Our question: at what biaxial strain in the (001) plane does the mean nearest-neighbour distance of Nb2AsP (Imm2) reach 2.575 Å, within 0.001 Å? We answer it with PBE calculations in GPAW 26.7.0. The available settings are -0.5, 0, +0.5 and +1 %. No values in between can be computed here.

First try: 0 %. This gives 2.565 Å. Physics tells us that stretching a crystal usually moves its atoms apart. The value is too low, so we step to +0.5 %. The result is 2.570 Å. Draw a straight line through the last two runs. It reaches the target at about +1.00 %. The nearest available setting is +1 %. It gives 2.575 Å. Target met. At +1 % the result is 2.575 Å. The search took three runs in all.

Below, each run appears once, in the order in which it was made.

| strain (%) | mean nearest-neighbour distance (Å) |
|---|---|
| 0 | 2.565 |
| 0.5 | 2.570 |
| 1 | 2.575 |